### Screening of crystals with the cubic perovskite structure for a target elastic constant C12

The task is to identify which of 9 crystals with the cubic perovskite structure has an elastic constant C12 of 110.1 GPa within 5.0 GPa. Candidates are calculated one after another with SevenNet-0, using SevenNet. Values of mean nearest-neighbour distance from earlier calculations are given below for all candidates.

```
candidate	mean nearest-neighbour distance (Å)
SrZrO3	2.273
KMgF3	2.195
CsTlI3	3.397
CsSrH3	2.659
YAlO3	2.012
HfSnO3	2.244
SrGeO3	2.089
LaFeS3	2.445
HgReO3	2.144
```

For crystals with the cubic perovskite structure, a larger mean nearest-neighbour distance has been found in earlier results to go mostly with a lower elastic constant C12, and the selection was guided accordingly.

The first candidate is SrZrO3, for which an elastic constant C12 of 80.3 GPa is obtained. As the value falls short of the target, a candidate with a smaller mean nearest-neighbour distance is chosen, namely SrGeO3 (2.089 Å), which yields 102.8 GPa. A linear estimate from the two most recent results points to a mean nearest-neighbour distance of about 2.029 Å. The nearest remaining candidate is YAlO3, with 2.012 Å, for which 120.8 GPa is obtained. The search for a crystal with 110.1 GPa was ended after three runs. The results indicate that such a crystal should have a mean nearest-neighbour distance between 2.012 Å and 2.089 Å, yet the untried candidates all lie outside this range. The closest result is that of SrGeO3, 102.8 GPa.